The task is to find, among 12 crystals of space group P4/mmm that contain iridium, a crystal whose density is 13.18 g/cm³, within 0.40 g/cm³. Each candidate is calculated in turn with r2SCAN as implemented in the unnamed plane-wave code.

The following table gives the mean atomic mass, which is known for all candidates.

```
candidate  mean atomic mass (u)
CuIr2W                      158
AlGaIr2                     120
NbAl2Ir                      85
Al2CuIr                      77
Ga2CuIr                      99
TiAl5Ir                      54
In2CuIr                     121
AlIrBi2O6                    73
Sc2PtIr                     119
Ta2IrW                      184
NbIr                        143
Al2RhIr                      87
```

In crystals of space group P4/mmm that contain iridium, as earlier results show, those with a higher mean atomic mass mostly also have a higher density. The search is directed accordingly.

Starting with Al2RhIr, we obtain a density of 10.90 g/cm³. This is too low, so a crystal with a higher mean atomic mass comes next: Sc2PtIr, whose mean atomic mass is 119 u. It gives 11.57 g/cm³. The value falls short of the target, so we turn to a higher mean atomic mass and calculate NbIr (143 u), which yields 14.94 g/cm³. From the last two results, a linear estimate suggests a mean atomic mass of about 130 u. We therefore calculate In2CuIr, whose mean atomic mass of 121 u is the closest left, and obtain 12.00 g/cm³. For the wanted crystal, the guiding rule and the computed results point to a mean atomic mass in the range from 121 u to 143 u. None of the candidates not yet tried lies within that range, and so the search stops after the four runs. The nearest value we obtained was 12.00 g/cm³, for In2CuIr.